## A screen of crystals of space group Imm2 for a given band gap

The task is to find a crystal with a band gap of 0.33 eV, within 0.05 eV. There are 10 crystals of space group Imm2 to choose from. We calculate them one by one with PBEsol in Quantum ESPRESSO. The crystal structures were relaxed beforehand with PBE. The known values of the mean atomic mass are these:

```
candidate     mean atomic mass (u)
TaNbP2                        84.0
Cd5TeSeS3                     86.5
Na2LiN3O6                     15.9
AlGaInP3                      50.7
Cd3Te2Se                     111.9
HfNb2Mo2C5                    61.6
Al2In3Sb3As2                  91.4
MgZn2TeS2                     57.8
ZrHf2CN2                      81.4
Si5Ge                         35.5
```

The mean atomic mass helps us here. In earlier results for crystals of space group Imm2, crystals with a higher mean atomic mass mostly had a smaller band gap.

Our first choice is Na2LiN3O6. The calculated band gap is 2.20 eV.

This is too high. So we pick a crystal with a higher mean atomic mass: Cd5TeSeS3, with 86.5 u. It gives 0.34 eV.

The result is close enough to 0.33 eV, and the search stops here.